At which biaxial strain in the (001) plane does the mean nearest-neighbour distance of MnCo3 (P4/mmm) come to 2.423 Å? We accept results within 0.001 Å. The calculations use PBEsol in VASP 6.6.1. Only the following settings are possible for the runs: -2, -1, 0, +1 and +2 %.

We start at 0 %. The result is 2.418 Å.

It is known that stretching a crystal usually moves its atoms apart. The current value is too low, so the next setting was +1 %. This run gave 2.423 Å.

That is close enough to the target of 2.423 Å. The search stops here.